Using PBE in GPAW 26.7.0, the thickness of a film with (010) faces is varied until the electron affinity of MgCd2Te2Se (Cm) lies within 0.020 eV of 3.697 eV. Before these calculations, all structures were relaxed with r2SCAN. The available settings were limited to 4.5, 6.7, 9 and 11.2 Å.

With the setting at 11.2 Å, the first result is 3.900 eV.

Starting at the edge of the range produced a result that was too high. The search therefore continues on the one remaining side with 9 Å, for which the calculation gives 3.836 eV.

Further along in the same direction, the run at 6.7 Å gives 3.709 eV.

Here the target of 3.697 eV is met within the tolerance, after three runs in total.